### Target band gap of Al2SbP (P3m1): search over strain along [11-20] under uniaxial stress

For Al2SbP (P3m1), the strain along [11-20] under uniaxial stress is varied until the band gap is 0.637 eV within 0.008 eV. All runs use SCAN in VASP. The crystal structures had been relaxed with PBEsol before these calculations. The available settings are limited to -3, -2, -1 and 0 %.

The search starts at -2 %, with a result of 0.538 eV.

This is too low, and one run does not show which way to go. A second run at 0 % gives 0.634 eV. This meets the target within the tolerance. The search ends after two runs.